The task is to identify which of 11 crystals that contain nitrogen has a band gap of 4.106 eV within 0.100 eV. Candidates are calculated one after another with rev-vdW-DF2, using CP2K. Structural relaxation was carried out with PBEsol before the calculations reported here. The mean atomic mass of each candidate is already known and is listed in the following table.

\begin{tabular}{lrr}
\hline
candidate & structure & mean atomic mass (u) \\
\hline
Ti5NbN6 & C2/m & 34.7 \\
Sc2AlN3 & Immm & 26.5 \\
GaAlN2 & Cm & 31.2 \\
AlN & zinc blende & 20.5 \\
CaScTlN2 & R3m & 63.5 \\
Si3N4 & I-43d & 20.0 \\
ScAlN2 & I4\_1/amd & 25.0 \\
Zr2HfN3 & P-3m1 & 67.2 \\
GeSn5N8 & Pm & 55.6 \\
Al2GaIn3N6 & P3m1 & 46.0 \\
YScAlN3 & P3m1 & 33.8 \\
\hline
\end{tabular}

Earlier results for crystals that contain nitrogen show that those with a higher mean atomic mass mostly have a smaller band gap. This was used to guide the choice of candidates. The search is started with YScAlN3, which gives 2.186 eV. This result is too low, so a crystal with a lower mean atomic mass is taken next: Si3N4, with a mean atomic mass of 20.0 u. It gives 4.060 eV. This crystal is thus the one sought, and no further candidates were calculated. In total, two runs were made.